**Search for a target maximum atomic spin moment among crystals of space group I-42m**

Which of 15 crystals of space group I-42m has a maximum atomic spin moment of 3.970 μB, within 0.100 μB? To answer this, the maximum atomic spin moment is calculated for one candidate at a time with PBE in GPAW 26.7.0. For each candidate, the density of states near the Fermi level is known from earlier calculations and is given here.

```
candidate   DOS within 0.2 eV of the Fermi level (states/eV per atom)
GeFe2O4                                                         0.636
FeCu2SnSe4                                                      0.402
FeCu2SnS4                                                       0.330
Ga2NiSe4                                                        0.605
CoCu2SiS4                                                       0.290
CaRu2PbO6                                                       0.568
MnAu4O4                                                         0.408
SrRu2PbO6                                                       0.488
CoCu2SnS4                                                       0.307
CrCu2SnS4                                                       0.384
MnCu2SnS4                                                       0.121
NaLaRu2O6                                                       0.543
Cu2HgSnO4                                                       0.600
CoCu2SiTe4                                                      0.539
SrCaRu2O6                                                       0.456
```

Previous results show a trend within crystals of space group I-42m: a higher density of states near the Fermi level mostly goes with a smaller maximum atomic spin moment. The search uses this to choose.

1. First in line is FeCu2SnS4. Its calculated maximum atomic spin moment is 3.042 μB.
2. The value is below the target. Moving to a lower density of states near the Fermi level, the search turns to CoCu2SiS4 (0.290 states/eV per atom), which gives 2.063 μB.
3. For CoCu2SiS4, the result departs from the target instead of approaching it, so the density of states near the Fermi level alone does not decide the outcome. The search goes on. Since the result falls short of the target, the next candidate is MnCu2SnS4, with a lower density of states near the Fermi level of 0.121 states/eV per atom. Its result is 4.015 μB.

That crystal meets the target of 3.970 μB, and the search stops here.